## Which of the crystals of space group Amm2 that contain bromine meets the effective hole mass target

Using PBEsol in VASP, candidates from 9 crystals of space group Amm2 that contain bromine are calculated in turn to find an effective hole mass of 0.274 mₑ, within 0.040 mₑ.

Band gap of each candidate, from earlier calculations:

| candidate | band gap (eV) |
|---|---|
| Cs2PdBr3Cl | 1.5 |
| CsAg2IBrCl | 2.1 |
| CsPbBr3 | 1.6 |
| Cs2SnPbBr5Cl | 0.8 |
| In2BrCl | 0.7 |
| KSnI2Br | 0.4 |
| CsKPb2Br6 | 1.9 |
| Cs2CdSnBr5Cl | 0.5 |
| Cs2BaSnBr5Cl | 1.9 |

Among crystals of space group Amm2 that contain bromine, a larger band gap has mostly gone with a larger effective hole mass in earlier results, so that guides which candidate to try.

1. Starting with Cs2CdSnBr5Cl: 0.218 mₑ.
2. That is below the target, so the next candidate should have a larger band gap: In2BrCl, whose band gap is 0.7 eV. It gives 0.263 mₑ.

Close enough to 0.274 mₑ, so this crystal is the one looked for.